# Search for a wanted shear modulus among crystals of space group Imm2

Which of 11 crystals of space group Imm2 has a shear modulus of 165.4 GPa, within 4.0 GPa? To answer this, the shear modulus is calculated with MACE-MPA-0 in MACE 0.3.16 for one candidate after another.

For each candidate, the volume per atom has been calculated before. These values are collected in the table below.

```json
[
  {"candidate": "Fe3CoB4", "volume per atom (Å³)": 7.77},
  {"candidate": "Zn3TeSeS", "volume per atom (Å³)": 24.44},
  {"candidate": "CoNiPdSi6", "volume per atom (Å³)": 14.14},
  {"candidate": "AlGa4As5", "volume per atom (Å³)": 23.58},
  {"candidate": "LuYAl2O6", "volume per atom (Å³)": 10.25},
  {"candidate": "BaSrCa2Sb2O", "volume per atom (Å³)": 29.99},
  {"candidate": "YTaW2Mo2", "volume per atom (Å³)": 18.47},
  {"candidate": "Ti3Al3CoIr2Ru3", "volume per atom (Å³)": 13.97},
  {"candidate": "Al2CoPt2", "volume per atom (Å³)": 14.05},
  {"candidate": "Ta2NbCo12Mo", "volume per atom (Å³)": 12.05},
  {"candidate": "AlGa2In2N5", "volume per atom (Å³)": 12.96}
]
```

Since earlier results for crystals of space group Imm2 mostly pair a larger volume per atom with a lower shear modulus, the volume per atom of each candidate serves as a guide to its shear modulus.

The first candidate is Ti3Al3CoIr2Ru3, and its shear modulus comes out at 115.6 GPa. Since the value is too low, the next choice is Fe3CoB4, with a smaller volume per atom of 7.77 Å³. The result is 166.9 GPa. The result lies within the tolerance, which makes this the crystal the search set out to find.